Determination of the pressure at which Al2O3 (R-3c) attains a prescribed static permittivity

Calculations with PBEsol, performed with VASP 6.6.1, are used to establish at which pressure the static permittivity of Al2O3 (R-3c) comes to 9.6 within 0.1. The settings open to calculation are restricted to 0, 3, 6, 9 and 12 GPa.

The starting point is 0 GPa, for which 10.2 is found.

The first run was made at the outermost setting available, and the value it gave lies above the target. Only settings on one side therefore remain, and the next run is made at 6 GPa, which gives 9.7. With this result the target of 9.6 is reached within the tolerance, and the search is ended.